Among 10 crystals that contain lead, one is sought whose band gap equals 2.34 eV within 0.08 eV. The candidates are calculated one after the other with LDA+U in SIESTA 5.4.2. The crystal structures had been relaxed with PBEsol before these calculations.

The table below lists the mean atomic mass of each candidate, which is already known.

| candidate | structure | mean atomic mass (u) |
|---|---|---|
| TiPbSeO2 | Pmm2 | 73.2 |
| CaZr2PbO6 | Pmm2 | 52.6 |
| ZrTi2Pb3O9 | Pmm2 | 63.5 |
| ZrTiPb2O6 | P4/mbm | 64.9 |
| ZrTiPb2O6 | I4/m | 64.9 |
| TiSnPb2O6 | Pmm2 | 67.7 |
| HfTi2Pb3O9 | Pmm2 | 69.3 |
| ZrTiPb2O6 | P4/mcc | 64.9 |
| VMnPb3O8 | R3m | 65.8 |
| CaZrTiPbO6 | Pm | 48.2 |

Among crystals that contain lead, the band gap has in earlier results mostly fallen as the mean atomic mass rises, and the search is guided accordingly.

The first candidate is ZrTiPb2O6 (P4/mbm), whose band gap comes out as 1.77 eV. Since the value is too low, a candidate with a lower mean atomic mass is chosen, namely ZrTi2Pb3O9 (63.5 u). The calculation gives 2.38 eV. The result matches the target of 2.34 eV within the tolerance, so this crystal is the one looked for, found after two runs.